Searching crystals that contain aluminium for a wanted minimum direct gap

The search runs over 11 crystals that contain aluminium. The target minimum direct gap is 2.9 eV, within 0.1 eV. One candidate at a time gets a revPBE calculation in GPAW 26.7.0. The structures were relaxed beforehand. That was done with PBE.

Each candidate comes with a known mean atomic mass. The table shows these values.

```
candidate,structure,mean atomic mass (u)
LaYAl2O6,R32,37.78
AlGaInP3,P3m1,50.74
AlGa2P2N,Imm2,40.40
AlInAsP,R3m,61.92
AlAgO2,R-3m,41.71
LuYAl2O6,I-42m,41.38
LaAl2BiO6,P-3m1,49.78
AlGaIn2N4,Cm,47.80
AlInAsP,Pmm2,61.92
ScAlN2O8,C2,19.00
Al4SbAs2P,P-42m,51.31
```

Earlier results give us a hint for crystals that contain aluminium. Those with a higher mean atomic mass mostly have a smaller minimum direct gap. We let this guide the choice. Take ScAlN2O8 first. It gives 3.8 eV. That is too high. So we want a crystal whose mean atomic mass is higher. We take LaYAl2O6, with a mean atomic mass of 37.78 u. It gives 4.6 eV. The rule of thumb fails for LaYAl2O6. Its result is further from the target. The mean atomic mass is only part of the picture. Since the value exceeded the target, AlGaInP3 was chosen for its higher mean atomic mass of 50.74 u. Its result was 1.1 eV. A linear estimate from the last two points says the mean atomic mass should be about 44.07 u. The closest remaining candidate is AlAgO2, with 41.71 u. Its result is 3.0 eV. That is close enough to the target. This crystal is the one, and it took four runs to find.